Locating a prescribed density of states near the Fermi level within crystals that contain iridium

The aim is to find, among 16 crystals that contain iridium, one with a density of states near the Fermi level of 0.250 states/eV per atom, within 0.040 states/eV per atom. Candidates are calculated one after the other with PBE in SIESTA. The crystal structures were relaxed beforehand with PBEsol.

The mean atomic mass of every candidate is already known and is listed below.

```
candidate           mean atomic mass (u)
TiCo2IrSi4 (Pm)                       59
Co3NiIr2 (C2/m)                      103
VIr3 (Cu3Au type)                    157
Ga4NiCu4Ir (P4mm)                     78
CoAgIr (Imm2)                        120
CoNiIrSi6 (Imm2)                      53
Co2NiIr (P3m1)                        92
CoNiIrSi6 (I4mm)                      53
TiAlNiIr (P4mm)                       81
Ag3Ir3Sb2 (P4mm)                     143
MnCoNi5Ir (Pmmm)                      75
Al5Ni2IrRu2 (P4mm)                    65
Al2CuIr (Cmme)                        77
Al5CoCuPt2Ir (Pm)                     84
Al5CoCuIrRu2 (Pm)                     65
LaIrSi3 (I4mm)                        83
```

Previous results on crystals that contain iridium indicate that the density of states near the Fermi level is mostly higher when the mean atomic mass is higher. This trend directs the search.

The calculation for TiCo2IrSi4 comes first and yields 0.708 states/eV per atom. This is too high, so the next candidate has a lower mean atomic mass: CoNiIrSi6 (Imm2), with 53 u. It gives 0.263 states/eV per atom. With this result inside the tolerance, the crystal is identified and the search is complete after two runs.